We look for the biaxial strain in the (0001) plane at which SiSn (wurtzite) has a minimum direct gap of 0.281 eV, within 0.020 eV. All runs use mBJ in VASP. Structures come from an earlier relaxation with r2SCAN. Runs are possible only at 0, +1, +2 and +3 %.

The first run, at 0 %, gives 0.725 eV. Result of the first run: too high, at the end of the range of settings. The search therefore continues on the one remaining side, with +2 %, which gives 0.428 eV. A straight line through the last two results meets the target at about +3.0 %, so we run at the nearest available setting, +3 %, and get 0.276 eV. The target, 0.281 eV, is met within tolerance. Search complete.